## Ti2ZnGeO6 (R3): setting the effective electron mass by varying the biaxial strain in the (0001) plane

The question is at which biaxial strain in the (0001) plane the effective electron mass of Ti2ZnGeO6 (R3) reaches 2.003 mₑ, within 0.010 mₑ. This is answered by calculations with r2SCAN in the unnamed code. The available settings are limited to -3, -2, -1 and 0 %.

A first calculation was made at 0 %, giving 2.040 mₑ. The first run was made at an extreme of the available settings, and its result was too high. Only settings on one side therefore remain, so -1 % was tried next. This gave 2.006 mₑ. The result is close enough to the target of 2.003 mₑ, and two runs were needed in total.